Which biaxial strain in the (001) plane gives In8As5P3 (Pm) a minimum direct gap of 0.618 eV, within 0.010 eV? Each run is an HSE06 calculation in VASP. Geometry relaxation was done separately, with r2SCAN. Only the settings -2, -1, 0, +1 and +2 % are open for runs.

First run at +2 %: 0.485 eV. First run at an extreme setting: the value is too low. All remaining settings lie on one side of it. Next is +1 %, with a result of 0.620 eV. That is near enough to 0.618 eV, so the search ends after two runs.